Finding the biaxial strain in the (010) plane at which Sn2Te3S (Cm) reaches a wanted mean nearest-neighbour distance

For Sn2Te3S (Cm), we ask which biaxial strain in the (010) plane gives a mean nearest-neighbour distance of 2.8345 Å, with a tolerance of 0.0006 Å, and answer it with rev-vdW-DF2 runs in VASP. Runs can be performed at -3, -1.5, 0, +1.5 and +3 %, but not at any intermediate setting.

At 0 %, the first result is 2.8249 Å. So far the value is too low. We know that stretching a crystal usually moves its atoms apart, so the search continues with +3 % and obtains 2.8358 Å. The target lies between the results at 0 % and +3 %, so we try +1.5 % in between, which gives 2.8343 Å. The result falls within the tolerance, and no further runs are needed.

For reference, all of these runs are collected below in the order they were carried out.

| strain (%) | mean nearest-neighbour distance (Å) |
|---|---|
| 0 | 2.8249 |
| 3 | 2.8358 |
| 1.5 | 2.8343 |